This search looks for the biaxial strain in the (010) plane at which the band gap of HfSnO4 (P2_1/m) equals 2.789 eV within 0.010 eV. Each run is a PBEsol calculation in VASP. Runs are possible at -1, -0.5, 0, +0.5 and +1 %, and at no settings outside this list.

At 0 %, the first calculation yields 2.694 eV. Since the result is too low and one point does not show the direction, I add a run at +1 %. It yields 2.583 eV.

A straight line through the last two runs reaches the target at about -0.86 %. The nearest available setting is -1 %, which gives 2.786 eV. That is within the tolerance, so the search stops here.

The table below lists every run described above, in the order I made them.

```json
[
  {"strain (%)": 0, "band gap (eV)": 2.694},
  {"strain (%)": 1, "band gap (eV)": 2.583},
  {"strain (%)": -1, "band gap (eV)": 2.786}
]
```